Aim: find the pressure at which CrF6 (R-3) has a lattice parameter c of 12.5919 Å (tolerance 0.0300 Å). Method: r2SCAN+rVV10, run in VASP. We are restricted to 0, 2, 4 and 6 GPa. Any other setting cannot be run.

First run at 6 GPa: 12.2956 Å.

2 GPa next, because the value is too low and pressure usually shortens the lattice parameters. Result: 12.6003 Å. That meets the target of 12.5919 Å within tolerance. No further runs needed.